The aim is to locate the biaxial strain in the (0001) plane for which the mean nearest-neighbour distance of Si7Sn (P3m1) comes to 2.3933 Å within 0.0009 Å, using PBEsol in GPAW. The calculations can only be done at -1, 0, +1 and +2 %, not at values in between.

Starting at 0 %, the calculation yields 2.3819 Å. At this point the result is too low. We know that stretching a crystal usually moves its atoms apart, so the search moves to +2 %, and that run gives 2.3928 Å. That falls within the tolerance, so no further runs are needed.